## Crystals that contain lithium screened by volume per atom

Calculations with PBE in VASP are used to find which of 11 crystals that contain lithium has a volume per atom of 17.2 Å³. Candidates are taken one by one, and a deviation of up to 0.6 Å³ is accepted.

For each candidate, the mean atomic mass is already available:

```
candidate  structure  mean atomic mass (u)
LiGaO         P4/mmm                  30.9
LiTmH4         F-43m                  30.0
Li3H2         I4/mmm                   4.6
Li2ScS2         R-3m                  24.6
Li4CF         P4/mmm                   9.8
LiPr3N2       I4/mmm                  76.3
LiPr3N2       P6/mmm                  76.3
Li3F           P-62m                  10.0
KLiBr2          R-3m                  51.5
LiTi           Fd-3m                  27.4
LiMg6Mo         R-3m                  31.1
```

Previous results for crystals that contain lithium suggest a link: a higher mean atomic mass mostly comes with a larger volume per atom. The choice of candidates follows this. The search starts with Li2ScS2, which gives 16.2 Å³. The value lies below the target, so the next candidate needs a higher mean atomic mass. LiTi, with 27.4 u, gives 17.2 Å³. The target of 17.2 Å³ is met by LiTi, at 17.2 Å³. That took two runs.